### A target elastic constant C12 among crystals of space group I-42m

The aim is to find, among 11 crystals of space group I-42m, one with an elastic constant C12 of 20.2 GPa, within 2.0 GPa. Candidates are calculated one by one with PBE in VASP 6.6.1. Each candidate's volume per atom is already known from earlier calculations, as listed below.

```
candidate  volume per atom (Å³)
Si7Ge                     20.79
Mg2ZnCdS4                 22.98
Li3PSe4                   23.46
KLi2PS4                   21.90
Si7C                      17.38
KTaAg2S4                  26.17
In4As3P                   28.80
Si7Sn                     22.02
Zr2GeSnO8                 11.27
Si7Pb                     22.43
KNa2PS4                   25.80
```

For crystals of space group I-42m, earlier results link a larger volume per atom to a lower elastic constant C12 in most cases, which helps pick the next candidate. The search starts with Si7C, which gives 69.8 GPa. Too high. Next comes Li3PSe4, with a larger volume per atom of 23.46 Å³. Result: 19.3 GPa. This crystal meets the target of 20.2 GPa, and the search ends after two runs.